Which strain along [100] under uniaxial stress gives TaNbO5 (Pm) a mean nearest-neighbour distance of 1.911 Å, within 0.001 Å? We find out by calculation with PET-MAD-S 1.6 in UPET. Runs are available only at -1, 0, +1 and +2 %.

The first run, at 0 %, gives 1.916 Å.

Too high so far. We cannot yet tell which way to move. The second run, at +2 %, yields 1.910 Å.

That result is close enough to the target of 1.911 Å. The search stops here.

To hit exactly 1.911 Å, interpolation suggests a setting of about +1.67 %.